### Finding a crystal with a chosen degree of spin polarisation near the Fermi level among crystals of space group P4mm

Which of 10 crystals of space group P4mm has a degree of spin polarisation near the Fermi level of 14 %, within 2 %? We calculate the degree of spin polarisation near the Fermi level with LDA in GPAW 26.7.0, one candidate at a time. The atomic positions and cell shapes were relaxed in advance, using PBEsol. For every candidate, the mean atomic mass is known in advance and listed below.

```
candidate    mean atomic mass (u)
Cr2Cu2AsP                      56
Fe2Co3Au3                     110
MnCdCoSi                       64
Ti2Ta2Co5Ni                    81
MnFeNiPt                       91
MnFeCo3Pt3                    109
MnFeCo3Ni3                     58
ZnCo3Au3Pd                    117
ZnCo3PdPt3                    117
MnCdFePb                      108
```

Earlier results for crystals of space group P4mm show that those with a higher mean atomic mass mostly have a higher degree of spin polarisation near the Fermi level as well. We use this to guide the choice among the candidates.

Starting with Cr2Cu2AsP, we find a degree of spin polarisation near the Fermi level of 1 %.

Too low. The next candidate should have a higher mean atomic mass, so we pick MnFeCo3Ni3, with 58 u, and get 13 %.

With that, this crystal meets the target of 14 %, and no further candidates need checking.